# Finding the thickness of a film with (10-10) faces that gives YAl2N3 (P-3m1) a chosen surface energy

We want to find the thickness of a film with (10-10) faces at which YAl2N3 (P-3m1) has a surface energy of 2.460 J/m², within 0.020 J/m². To find it, we use calculations with PBEsol, carried out in CP2K. Calculations are available only at the following settings: 5.4, 8.1, 10.8 and 13.4 Å.

We start at 8.1 Å and obtain 2.863 J/m². The value is too high. Since one run cannot tell us in which direction to move, we try a second setting, 10.8 Å, and obtain 2.769 J/m². Since the last step helped but did not go far enough, the next run is at 13.4 Å. It gives 2.463 J/m². This is within the tolerance of the target, so the search ends here.